The aim is to find, among 15 crystals that contain cobalt, a crystal whose density is 6.68 g/cm³ to within 0.30 g/cm³. Each candidate is calculated in turn with PBEsol using VASP 6.6.1. The table below gives the mean atomic mass of each candidate, which is already available.

\begin{tabular}{lrr}
\hline
candidate & structure & mean atomic mass (u) \\
\hline
Fe5Co6CuPt2 & P4mm & 77.61 \\
MgCo3Ni3Sn6 & Cmm2 & 83.80 \\
ErCoAgB2 & I-4m2 & 71.14 \\
Sc2CoSiN4 & P-6m2 & 29.12 \\
FeCo2Ni & P-6m2 & 58.10 \\
Co4PdPt2Rh & P2/m & 104.40 \\
KScCo2O6 & P4/mmm & 29.79 \\
FeCo & P2/c & 57.39 \\
AlFeCo2 & Cmmm & 50.17 \\
MgCoNi2C & P4/mmm & 42.53 \\
CoNiSi2 & Pmm2 & 43.45 \\
TaAlCoIr & P4mm & 114.77 \\
Co2NiSi6 & Immm & 38.34 \\
TaCo2Cu & P4/mmm & 90.59 \\
NbCoAgRu & Pmmm & 90.19 \\
\hline
\end{tabular}

Since earlier results for crystals that contain cobalt show that a higher mean atomic mass mostly comes with a higher density, that relation is used to decide which candidate to try.

1. The first candidate is Co4PdPt2Rh, and its density comes out at 13.57 g/cm³.
2. Being too high, this calls for a candidate with a mean atomic mass that is lower. MgCoNi2C, at 42.53 u, gives 6.66 g/cm³.

Since this meets the target value 6.68 g/cm³, the search is finished.